# Finding the pressure that gives RbI (rock salt) the mean nearest-neighbour distance I want

The question is at which pressure the mean nearest-neighbour distance of RbI (rock salt) reaches 3.38 Å, within 0.01 Å, and PET-OMAD-S calculations in UPET 0.3.1 are used to find it. Keep in mind that the available settings are limited to 0, 1.5, 3 and 4.5 GPa.

Starting at 3 GPa, the calculation yields 3.44 Å. Because pressure usually brings the atoms closer together, a result that is too high points toward 4.5 GPa. Running that setting gives 3.38 Å. That meets the target within the tolerance, so we can stop here.